# Finding the strain along [100] under uniaxial stress that gives LuScSi2O7 (C2) a chosen volume per atom

For LuScSi2O7 (C2), we look for the strain along [100] under uniaxial stress that gives a volume per atom of 12.164 Å³, to within 0.005 Å³. Each run is a SevenNet-l3i5 calculation in SevenNet. The choice is restricted to -2.25, -1.5, -0.75 and 0 %, since these are the only settings at which a run can be made.

Our first calculation is made at -0.75 %. It gives 12.193 Å³. So far the value is too high. Physics gives a clear hint here: stretching a crystal usually gives it more volume. Following that hint, we move to -1.5 % and obtain 12.162 Å³.

That is close enough to the target of 12.164 Å³, so we stop. Between the runs, interpolation gives about -1.452 % as the setting for exactly 12.164 Å³.